We want to find the biaxial strain in the (11-20) plane at which SiGe (P3m1) has a density of 3.84 g/cm³, within 0.02 g/cm³. To find it, we use calculations with Tersoff, carried out in LAMMPS. Calculations are available only at the following settings: -3, -1.5, 0, +1.5 and +3 %.

Our starting point is +3 %, which gives 3.76 g/cm³. The value so far is too low. Since stretching a crystal usually lowers its density, the next setting should lie on the side this indicates, so we try 0 %. It gives 3.93 g/cm³. A straight line through the last two runs reaches the target at about +1.6 %. The nearest available setting is +1.5 %, which gives 3.85 g/cm³. This is within the tolerance of the target, so the search ends here.